We want to know at which biaxial strain in the (110) plane the density of states near the Fermi level of TiNbCo4 (F-43m) comes to 1.55 states/eV per atom, give or take 0.01 states/eV per atom. The calculations were done with PBEsol in Quantum ESPRESSO. Keep in mind that we can run it at -3, -1.5, 0, +1.5 and +3 %, and at no other setting.

The first run was at -3 %, with a result of 1.46 states/eV per atom. The first run was at one end of the available settings, and its result came out too low. That leaves only the settings on one side, so the next run used 0 %, which gives 1.50 states/eV per atom. The linear estimate from the two latest runs is about +3.8 %. At +3 %, the nearest setting available, the result was 1.61 states/eV per atom. A straight line through the last two runs reaches the target at about +1.4 %. The nearest setting available is +1.5 %, which gave 1.55 states/eV per atom. This result is close enough to 1.55 states/eV per atom, so no further runs are needed. The search took four runs in total.